Search over biaxial strain in the (10-10) plane for the density of SiC (P6_3mc)

This section finds, by PBEsol calculations in GPAW 26.7.0, the biaxial strain in the (10-10) plane at which the density of SiC (P6_3mc) comes within 0.01 g/cm³ of 3.25 g/cm³. Calculations are available only at -1, -0.5, 0, +0.5 and +1 %.

The first run, at 0 %, gives 3.20 g/cm³.

It is known that stretching a crystal usually lowers its density. As the value so far is too low, the search continued with −1 %. The result was 3.26 g/cm³.

This is within the tolerance of the target, and the search ends.